Here the biaxial strain in the (0001) plane serves as the setting to be tuned. The goal is a mean nearest-neighbour distance of 2.4593 Å for GaSe (R3m), within 0.0010 Å, as calculated with r2SCAN+D3(BJ) in GPAW. The search is restricted to -1.2, 0, +1.2 and +2.4 %, since runs are possible at these settings alone.

A first calculation is made at 0 %. It yields 2.4445 Å.

The value obtained so far was too low. It is known that stretching a crystal usually moves its atoms apart. The next run therefore used +2.4 %, on the side this points to. It gave 2.4591 Å.

The result meets the target of 2.4593 Å within the tolerance. No further run is needed, and the search ends after two runs.